The target is a mean nearest-neighbour distance of 2.3350 Å for MgZn3S4 (P-43m), with an accepted deviation of 0.0009 Å. The required biaxial strain in the (111) plane is found from a series of PET-MAD-S 1.6 calculations in UPET. Runs are possible at the following settings only: -1.5, -1, -0.5 and 0 %.

A first calculation at 0 % yields 2.3538 Å. The value obtained so far is too high. Since stretching a crystal usually moves its atoms apart, the next run is made with -0.5 %, which gives 2.3477 Å.

From a linear estimate based on the last two results, the target is expected near -1.54 %. The closest setting that can be used is -1.5 %, where 2.3353 Å is obtained. This result is accepted as within the tolerance, and the search is concluded.